### Finding the pressure at which InP (zinc blende) reaches a wanted mean nearest-neighbour distance

Using VASP with r2SCAN, we search for the pressure at which the mean nearest-neighbour distance of InP (zinc blende) equals 2.5344 Å, allowing 0.0020 Å. Runs can be performed at 0, 1, 2 and 3 GPa, but not at any intermediate setting.

At 0 GPa, the first result is 2.5568 Å. Because pressure usually brings the atoms closer together, a value that is too high points toward 1 GPa. That run gives 2.5448 Å.

Drawing a straight line through the latest two points puts the target near 1.9 GPa. At 2 GPa, the closest setting, the result is 2.5336 Å. This lies within the tolerance, which completes the search.